This section records a search for the strain along [010] under uniaxial stress that brings the minimum direct gap of SiGeN2O (P2_1) to 5.153 eV, with a tolerance of 0.010 eV. All runs use HSE06@PBE in GPAW. All crystal structures were relaxed beforehand with PBEsol. Calculations are available only at the following settings: -2, -1, 0, +1 and +2 %.

A first calculation at 0 % gives 5.285 eV.

The value is too high. As a single run gives no direction, a second is made at −2 %, giving 5.365 eV.

That moved away from the target, so the search turns to +2 %, on the opposite side, which gives 5.148 eV.

That is close enough to 5.153 eV, and no further runs are made. In total three runs were needed.

An interpolation between the runs places exactly 5.153 eV at about +1.93 %.